**Setting the lattice parameter a of RbI (rock salt) through the pressure**

For RbI (rock salt), we look for the pressure giving a lattice parameter a of 6.989 Å, accepting results within 0.020 Å. The calculations use PET-OMAD-S in UPET. The workflow supports runs at the following settings only: 0, 1, 2 and 4 GPa.

The first run, at 0 GPa, gives 7.295 Å. Because pressure usually shortens the lattice parameters and the current value is too high, the workflow selects 2 GPa as the next setting. It returns 6.977 Å. As this falls within the tolerance, the search is complete after two runs.